At which strain along [100] under uniaxial stress does the volume per atom of LuAgSe2 (P2_12_12_1) come to 22.97 Å³, within 0.02 Å³? We answer this with PBEsol runs in VASP. We can run the calculations only at -1.2, 0, +1.2 and +2.4 %.

Starting point +2.4 %. Result: 23.08 Å³.

We know that stretching a crystal usually gives it more volume. With the value too high, the next setting is +1.2 %, and it returns 22.98 Å³.

This meets the target of 22.97 Å³, so no further runs are needed.